For MoPb2O5 (C2/m), a volume per atom of 17.64 Å³ is wanted, within 0.01 Å³. The strain along [100] under uniaxial stress that gives it is found from PET-MAD-S 1.6 calculations in UPET. Available settings: 0, +1, +2 and +3 %. No other settings can be run.

At +1 %, a first value of 17.57 Å³ is obtained. +3 % is chosen next. The reason is that the current value is too low and stretching a crystal usually gives it more volume. The run at +3 % gives 17.71 Å³. The target is placed at about +2.0 % by a straight line through the last two runs. The run at +2 %, the nearest setting, gives 17.64 Å³. This is within the tolerance, and the search ends.